## The maximum zone-centre phonon frequency without LO shift of GaInN2 (P3m1) as a function of biaxial strain in the (0001) plane, with a search for a target value

I look for the biaxial strain in the (0001) plane at which the maximum zone-centre phonon frequency without LO shift of GaInN2 (P3m1) comes to 601.58 cm⁻¹, within 1.00 cm⁻¹, using PBE in VASP 6.6.1. Only the settings -1, 0, +1 and +2 % can be calculated here.

The run at 0 % comes first and gives 619.36 cm⁻¹. The result lies above the target, but the direction is not yet clear from one run, so I try -1 %. That gives 628.90 cm⁻¹. A linear estimate gives about +1.9 %. The nearest setting to that is +2 %, where the result is 602.25 cm⁻¹. This is within the tolerance, so I stopped after three runs.

I collect the runs from this section in the following table, in chronological order.

| strain (%) | max. phonon at Γ, no LO shift (cm⁻¹) |
|---|---|
| 0 | 619.36 |
| -1 | 628.90 |
| 2 | 602.25 |